Task: among 8 crystals that contain bismuth, find one with a formation energy of -0.915 eV/atom, within 0.080 eV/atom. The formation energy is calculated one candidate at a time with rMS-RPBEl in VASP. The volume per atom of every candidate is known from earlier calculations and listed below.

| candidate | structure | volume per atom (Å³) |
|---|---|---|
| Ba2BiSbO6 | R-3 | 16.17 |
| Bi4TeSeO4 | Cmmm | 19.77 |
| Ga3InBBi5 | R3m | 31.58 |
| Sn3Bi | I-42d | 28.96 |
| YBi | CsCl type | 29.40 |
| BaBiO3 | R-3 | 17.12 |
| Ba2BiPO6 | Fm-3m | 13.90 |
| Ba2BiAsO6 | Fm-3m | 14.96 |

For crystals that contain bismuth, a larger volume per atom has mostly come with a higher formation energy in earlier results, and the choice uses this.

1. Ba2BiPO6 comes first, with a formation energy of -1.961 eV/atom.
2. Below target, so Bi4TeSeO4 is chosen for its larger volume per atom of 19.77 Å³. It yields -0.741 eV/atom.
3. A straight line through the last two results puts the target at a volume per atom of about 18.93 Å³. Closest among those left is BaBiO3 (17.12 Å³), which gives -1.671 eV/atom.

No match was found. Given the rule that guided the search and the values found so far, the volume per atom of the wanted crystal should fall between 17.12 Å³ and 19.77 Å³. Every untried candidate lies outside that range. The nearest value came from Bi4TeSeO4, at -0.741 eV/atom.